Calculations with r2SCAN in the unnamed plane-wave code, done one candidate at a time, were used to find which of 13 crystals of three elements has a transverse speed of sound of 1.993 km/s, within 0.100 km/s. Earlier calculations give the following volumes per atom for the candidates:

```
candidate,structure,volume per atom (Å³)
LuWO4,Cmmm,12.527
Ge3Sn3N8,Imm2,11.577
BaSnO3,cubic perovskite,14.102
Sc2InN3,I4/mmm,11.822
VMoN2,P-6m2,9.305
GaIn6P7,R3,24.890
Al3AsN2,I-4m2,13.663
MgCd3S4,P-43m,24.672
Mg3CdS4,P-43m,23.319
Y2CuO4,I4/mmm,12.280
TiTaSi4,F222,14.204
In2BiAs,P-4m2,33.262
Pb2SeS,P4/mmm,28.099
```

For crystals of three elements, previous results show a trend: larger volume per atom, mostly lower transverse speed of sound. The choice of candidates follows it.

I started with In2BiAs. Result: 1.803 km/s. Too low. Moving to a smaller volume per atom, I ran Pb2SeS (volume per atom 28.099 Å³) and got 1.989 km/s. That is close enough to 1.993 km/s to be within the tolerance, so this crystal is the one sought.